# Finding the biaxial strain in the (0001) plane that gives YCo3 (R-3m) a chosen volume per atom

At which biaxial strain in the (0001) plane does the volume per atom of YCo3 (R-3m) come to 14.019 Å³, within 0.030 Å³? We answer this with PET-OMat-S calculations in UPET 0.3.1. The available settings are -2.4, -1.6, -0.8 and 0 %. No others can be used.

We start at 0 %. The result is 14.348 Å³. The value so far is too high. We know that stretching a crystal usually gives it more volume. The next setting is therefore −0.8 %. It gives 14.221 Å³.

Draw a straight line through the last two points. It meets the target near −2.07 %. At −2.4 %, the closest setting, we get 13.956 Å³. The target lies between the results at −2.4 % and −0.8 %. So the next run is at −1.6 %, between them. It gives 14.090 Å³. The search ends without a match. Neighbouring settings −2.4 % and −1.6 % bracket the target 14.019 Å³. Both results lie outside the tolerance. Setting −2.4 % comes closest, with 13.956 Å³. Interpolating between the two gives about −2.02 %.